Which of 13 crystals of three elements has an effective hole mass of 1.90 mₑ, within 0.07 mₑ? The effective hole mass is calculated with PBE in Quantum ESPRESSO, one candidate at a time. The table below gives the band gap of every candidate, taken from earlier calculations.

| candidate | band gap (eV) |
|---|---|
| Pb3SeS2 (P3m1) | 0.99 |
| TiSiO4 (I4_1md) | 1.59 |
| MgZn3O4 (P-43m) | 1.30 |
| Zn7CdTe8 (R3m) | 0.82 |
| MgZn3O4 (P3m1) | 1.18 |
| ZrHf3O8 (P2/m) | 3.74 |
| RbAu3O2 (P-3m1) | 1.78 |
| ScInN2 (P-3m1) | 0.72 |
| LaLuSe3 (P2_1/m) | 1.45 |
| Zn3As2O8 (C2/c) | 2.36 |
| La2MgO4 (I4/mmm) | 2.52 |
| RbBiO2 (R-3m) | 0.86 |
| Ti2Si3C5 (R3m) | 1.01 |

Among crystals of three elements, a larger band gap mostly goes with a larger effective hole mass, according to earlier results. The search uses this as a guide.

The search starts with Zn7CdTe8, which gives 0.29 mₑ.

The result is below the target. A crystal with a larger band gap is next, RbAu3O2 at 1.78 eV, and it gives 0.63 mₑ.

That is too low, so the next candidate has a larger band gap: La2MgO4, with 2.52 eV. It gives 1.86 mₑ.

This crystal is the one that was looked for, and the search ends after three runs.